Target: a band gap of 3.42 eV (tolerance 0.01 eV) for HfSn3O8 (Cmmm), to be reached by adjusting the biaxial strain in the (001) plane. Method HSE06@PBE, code GPAW 26.7.0. All calculations start from structures previously relaxed with PBE. No settings other than -1.5, -1, -0.5 and 0 % can be run.

At 0 %, the result is 3.32 eV. Too low at the extreme setting, so the next run moves inward. At -1 % the result is 3.42 eV. This is within the tolerance, and the search ends after two runs.